To find which of 8 crystals of space group C2/m that contain gold had a density of 13.32 g/cm³ (tolerance 0.20 g/cm³), I calculated the density candidate by candidate using UPET 0.3.1 with PET-OMat-S.

The table below gives the known mean atomic mass of each candidate.

```
candidate	mean atomic mass (u)
Co3AuSn4	106
Cu3Au2	117
Hf4ZnAu	163
Au2As2P	115
Ti4ZnAu	76
Au2P3	97
Ni2AgAu	106
Au5Pt	197
```

In earlier results for crystals of space group C2/m that contain gold, the density was mostly higher when the mean atomic mass was higher, which I used to pick the next candidate. I started with Co3AuSn4, which gave 9.50 g/cm³. That was too low, so I took a crystal with a higher mean atomic mass next: Hf4ZnAu, with a mean atomic mass of 163 u. It gave 13.38 g/cm³. The result was within the tolerance, so the search among the crystals ended here after two runs.